**Finding the strain along [100] under uniaxial stress that gives Zr2Ni (I4/mcm) a desired volume per atom**

We next determine the strain along [100] under uniaxial stress that gives Zr2Ni (I4/mcm) a volume per atom of 17.729 Å³, within 0.006 Å³, through a series of PBEsol calculations in the unnamed plane-wave code. Runs are available at -1.2, 0, +1.2 and +2.4 % and at no other settings.

Our first calculation was done at -1.2 %. It yields 17.651 Å³.

The value so far is too low. Since stretching a crystal usually gives it more volume, the next run moved to 0 %, which gave 17.687 Å³.

A straight line through the last two runs reaches the target at about +1.4 %. The nearest available setting is +1.2 %, which gives 17.728 Å³.

This is within the tolerance of the target value, so the search ends here after three runs.